**Finding the share of Cs replaced by K that gives Cs (bcc) a chosen density of states near the Fermi level**

We want to know the share of Cs replaced by K at which Cs (bcc) has a density of states near the Fermi level of 0.73 states/eV per atom, to within 0.02 states/eV per atom. The runs below were done with r2SCAN in VASP 6.6.1. Calculations are available only at the following settings: 0, 25, 50, 75 and 100 %.

At 25 %, the first run gives 1.02 states/eV per atom. Too high. Since one point says nothing about the direction, we make a second run at 0 %, which gives 1.16 states/eV per atom. A straight line through the last two runs reaches the target at about 77 %. The nearest setting available is 75 %, which gives 0.83 states/eV per atom. The last two runs, joined by a straight line, point to about 98 %. The nearest available setting is 100 %. It gives 0.74 states/eV per atom. That is close enough to the target of 0.73 states/eV per atom, and the search ends after four runs.